Searching films that contain tin for a wanted surface energy

Here the candidates are 15 films that contain tin, and the target is a surface energy of 1.4 J/m² within 0.1 J/m². We compute it with r2SCAN in VASP for one crystal at a time. The table below lists the mean nearest-neighbour distance for each candidate, taken from earlier calculations.

```
candidate,crystal structure,film,mean nearest-neighbour distance (Å)
Ge3Sn2Te4Se(11-20),R3m,4.3 Å,2.75
AuSn(110),P4/mmm,19.5 Å,2.97
GeSnN2(010),Ima2,7.7 Å,1.90
BaAg2SnS4(010),I222,7.1 Å,2.50
CoCuSn2(10-10),P-3m1,3.4 Å,2.56
GeSn2N4(010),P2_1/m,5.0 Å,1.89
Si4SnC(100),Imm2,7.1 Å,2.15
SnSe(001),rock salt,15.0 Å,2.84
WSnTe4(110),Imma,5.6 Å,2.68
NiAg2Sn(100),P4/nmm,4.2 Å,2.63
KSn2AsBr2(11-20),P-6m2,6.3 Å,2.93
Cs2SnBr6(111),Fm-3m,6.2 Å,2.88
SnPb4Te3S2(11-20),R-3m,6.6 Å,2.88
Cs2SnCl6(111),Fm-3m,6.0 Å,2.71
NiAuSn(001),I4/mmm,12.5 Å,2.66
```

Earlier results for films that contain tin show that those with a larger mean nearest-neighbour distance mostly have a lower surface energy. We use this to decide which candidate to try next.

The first candidate is AuSn(110), and its surface energy comes out as 0.4 J/m².

As the value falls short of the target, the next candidate is chosen with a smaller mean nearest-neighbour distance. This is Si4SnC(100) (2.15 Å), which yields 1.1 J/m².

With the value too low, the next choice is GeSnN2(010), which has a smaller mean nearest-neighbour distance of 1.90 Å and gives 1.2 J/m².

The result is below target, so GeSn2N4(010), with a smaller mean nearest-neighbour distance of 1.89 Å, is next. It gives 1.9 J/m².

At this point the search has to stop. We were aiming for 1.4 J/m², and the rule we followed, together with what the calculations gave, narrows the mean nearest-neighbour distance to between 1.89 Å and 1.90 Å. No untried candidate sits in that interval. Of all four runs, the one for GeSnN2(010) came nearest, at 1.2 J/m².